**The Debye temperature of crystals of three elements: a targeted search**

Which of 15 crystals of three elements has a Debye temperature of 489 K, within 20 K? The Debye temperature was calculated for one candidate at a time with PBEsol in the unnamed plane-wave code. For each candidate, the mean nearest-neighbour distance has already been calculated. These values are collected below.

```
candidate,structure,mean nearest-neighbour distance (Å)
GaB5P6,P31m,1.99
Hf3CdN4,Pm-3m,2.27
Al3SbAs2,P3m1,2.49
Mg3ZnO4,Cmmm,2.10
HfNbGe2,P4/mmm,2.64
Ba2MgS3,P-3m1,2.93
Ti4Al5Ag,P4/mmm,2.80
MoSi2C3,P3m1,1.91
Y5In3O12,P1,2.18
Ba3SeS2,P-3m1,3.19
LiCr3O8,Pnnm,1.69
NaAlS2,I-42d,2.39
KAg2I3,Cmcm,2.95
Ti6NO2,P-31m,2.06
Cs2PbO3,Cmcm,2.38
```

Within crystals of three elements, the mean nearest-neighbour distance and the Debye temperature have mostly moved in opposite directions in earlier results, those with a larger mean nearest-neighbour distance having a lower Debye temperature. The next candidate is chosen accordingly.

A first calculation on KAg2I3 yields 112 K.

To raise the result, a candidate with a smaller mean nearest-neighbour distance is needed. Hf3CdN4, at 2.27 Å, gives 505 K.

The search ends with Hf3CdN4, whose value of 505 K meets the target. In total, two runs were needed.